# BiBr3 (P2_1/c): matching a target uniaxial stress by adjusting the strain along [010] under uniaxial stress

We want to find the strain along [010] under uniaxial stress that brings the uniaxial stress of BiBr3 (P2_1/c) to 0.094 GPa, give or take 0.020 GPa, using PET-OMat-S+D3(BJ) in UPET 0.3.1. Runs can be done at -1, -0.5, +0.5 and +1 %, but not at any setting in between or beyond.

We start at +1 % and get 0.173 GPa. The current result is too high. Given that more stretching needs more tensile stress, the setting −0.5 % is the sensible next step, and it yields −0.091 GPa. A straight line through the last two runs reaches the target at about +0.55 %. The nearest available setting is +0.5 %, which gives 0.101 GPa. This lies within the tolerance, and we stop here after three runs.